Using Quantum ESPRESSO 7.5 with PBE, I determine which of 10 indium-doped crystals that contain nitrogen has a maximum gap near the Fermi level of 2.41 eV, to within 0.08 eV, by calculating one candidate after another.

Earlier calculations give the following distance to the site's neighbours for the candidates.

| candidate | crystal structure | defect | mean distance to neighbours (Å) |
|---|---|---|---|
| AlN | zinc blende | In-doped, cell of 54 atoms | 2.1058 |
| MgZrN2 | R-3m | In-doped, cell of 28 atoms | 2.3230 |
| Ge2SiN4 | Cc | In-doped, cell of 28 atoms | 2.0945 |
| Li4ZnH3N3 | Imm2 | In-doped, cell of 44 atoms | 2.2395 |
| HfGeSn2N4 | Cm | In-doped, cell of 32 atoms | 2.1523 |
| Si3N4 | I-43d | In-doped, cell of 28 atoms | 2.0795 |
| MgSiN2 | R-3m | In-doped, cell of 28 atoms | 2.2951 |
| GaAl3N4 | Pmc2_1 | In-doped, cell of 32 atoms | 2.1147 |
| Sc2GaN3 | P-3m1 | In-doped, cell of 24 atoms | 2.2947 |
| GaAlN2 | P3m1 | In-doped, cell of 36 atoms | 2.1171 |

In earlier results for indium-doped crystals that contain nitrogen, the ones with a larger distance to the site's neighbours have mostly shown a smaller maximum gap near the Fermi level. This guides which candidate I try next.

1. I begin with In-doped MgZrN2 and obtain a maximum gap near the Fermi level of 1.17 eV.
2. The last value is too low. I continue with In-doped HfGeSn2N4, whose distance to the site's neighbours of 2.1523 Å is smaller, and get 1.40 eV.
3. Since the result falls short of the target, I choose In-doped Si3N4, with a smaller distance to the site's neighbours of 2.0795 Å. It yields 3.74 eV.
4. Drawing a straight line through the last two results gives a distance to the site's neighbours of about 2.1209 Å for the target. Of those left, In-doped GaAlN2 is closest, at 2.1171 Å. The result is 2.42 eV.

The calculation for In-doped GaAlN2 gives 2.42 eV, which meets the target of 2.41 eV. The search is finished after four runs.